To find out at which pressure the volume per atom of CsO2 (I4/mmm) equals 19.52 Å³ to within 0.20 Å³, a series of r2SCAN calculations was run in VASP 6.6.1. Only the settings 0, 2, 4 and 6 GPa were available for the runs.

At 0 GPa, the first calculation gives 23.09 Å³. Physics gives a clear hint here: pressure lowers the volume per atom. With the value too high, the next setting to try was 2 GPa, and it produced 21.47 Å³.

A linear estimate from the last two runs puts the target near 4.4 GPa, so I chose the nearest available setting, 4 GPa, where the result is 20.36 Å³. The last two runs give a straight line that meets the target at roughly 5.5 GPa, and the run at the closest available setting, 6 GPa, gives 19.51 Å³. Since this result lies within the tolerance, the search was complete after four runs.